**Screening of crystals of space group Cm for a wanted band gap**

To identify which of 12 crystals of space group Cm reaches a band gap of 3.84 eV, within 0.10 eV, the candidates are calculated in turn with SCAN in GPAW 26.7.0. Values of the volume per atom, obtained in earlier calculations, are given for each candidate in the following table.

```
candidate     volume per atom (Å³)
Si2Sn2SO7                    12.76
Cd4Se3S                      27.65
Mg5Zn3TeSeS6                 22.88
LuGaO3                       16.38
Si5Ge4SnC2                   18.15
Al2GaInSb4                   30.14
Al2GaInP4                    21.61
Cd4TeSe3                     29.97
Hf2Si2SO7                    12.12
Zn8TeSeS6                    20.73
Mg8TeSeS6                    24.22
Cd12Te2Se9S                  29.17
```

Earlier results for crystals of space group Cm show that a larger volume per atom mostly goes with a smaller band gap. This is used to guide the choice.

As the first candidate, Cd4Se3S is calculated, and its band gap comes out as 1.07 eV. The result falls short of the target, and a candidate with a smaller volume per atom is therefore chosen, namely Hf2Si2SO7 (12.12 Å³). It yields 3.81 eV. This crystal matches the target of 3.84 eV, and the search is stopped.